The task is to find, among 11 crystals of space group Cmm2, a crystal whose maximum zone-centre phonon frequency without LO shift is 553.7 cm⁻¹ to within 30.0 cm⁻¹. I run PBEsol calculations in the unnamed code for one candidate after another.

I start from the mean nearest-neighbour distance of each candidate, known from earlier calculations:

| candidate | mean nearest-neighbour distance (Å) |
|---|---|
| Zr2SiGeO8 | 1.8739 |
| Ta2MoO8 | 1.8792 |
| Ta2NbWMo2 | 2.7454 |
| Zr2HfTiO8 | 2.0171 |
| TaWMo2 | 2.7076 |
| Nb2MoO8 | 1.8450 |
| Zn2Hg3Pb3Se8 | 2.5904 |
| SiGeSn2O8 | 1.8733 |
| TaAgW2 | 2.7201 |
| V2MoO8 | 1.7244 |
| Si5Sn2C | 2.2002 |

Among crystals of space group Cmm2, a larger mean nearest-neighbour distance mostly goes with a lower maximum zone-centre phonon frequency without LO shift, as earlier results show. This tells me which candidate to try.

I begin the search with TaWMo2 and obtain a maximum zone-centre phonon frequency without LO shift of 251.3 cm⁻¹. To bring the value up, I go to a crystal with a smaller mean nearest-neighbour distance: Zn2Hg3Pb3Se8 (2.5904 Å). It gives 196.0 cm⁻¹. Contrary to the rule of thumb, Zn2Hg3Pb3Se8 takes the value further from the target. Evidently the mean nearest-neighbour distance does not decide everything, and I continue. To bring the value up, I go to a crystal with a smaller mean nearest-neighbour distance: Si5Sn2C (2.2002 Å). It gives 571.1 cm⁻¹. This crystal meets the requirement, so no further candidates need to be checked.